**Search for a specified volume per atom in crystals of space group Cmcm**

Using r2SCAN in VASP, we calculate the volume per atom of 10 crystals of space group Cmcm one by one until a value of 24.183 Å³, within 0.700 Å³, is found.

The table below gives the known mean atomic mass for every candidate.

| candidate | mean atomic mass (u) |
|---|---|
| VGaO4 | 30.8 |
| Ba2ZrTiO6 | 51.0 |
| Ti3Co2Si3 | 43.2 |
| CaZrO3 | 35.9 |
| MgAg | 66.1 |
| TlGeI3 | 131.5 |
| SnS | 75.4 |
| CsAg2Cl3 | 75.8 |
| CaSn2O5 | 44.7 |
| LaAu | 167.9 |

The choice of candidates follows a trend from earlier results for crystals of space group Cmcm: a higher mean atomic mass mostly comes with a larger volume per atom.

CsAg2Cl3 is calculated first and gives a volume per atom of 30.851 Å³. To lower the result, we select Ti3Co2Si3, with a lower mean atomic mass of 43.2 u. Its value is 13.428 Å³. The linear estimate from the last two results places the target near a mean atomic mass of 63.3 u. The closest remaining candidate is MgAg, at 66.1 u, which yields 18.649 Å³. Linear estimation from the last two results points to a mean atomic mass of about 90.4 u. We take SnS, whose mean atomic mass of 75.4 u is the closest available, and obtain 24.648 Å³. It is the crystal that was looked for, and the search ends here.